The target is a mean nearest-neighbour distance of 3.0146 Å for LaCdCuAu (F-43m), within 0.0050 Å. I varied the pressure and calculated each setting with SevenNet-l3i5 in SevenNet. The settings available to me are 0, 2, 4, 6 and 8 GPa, and nothing in between.

At 0 GPa, the first result is 3.0652 Å.
The current value is too high. The relevant fact here is that pressure usually brings the atoms closer together. Following it, the next setting is 4 GPa. That run gives 3.0141 Å.
That result meets the target within the tolerance. No further runs are needed.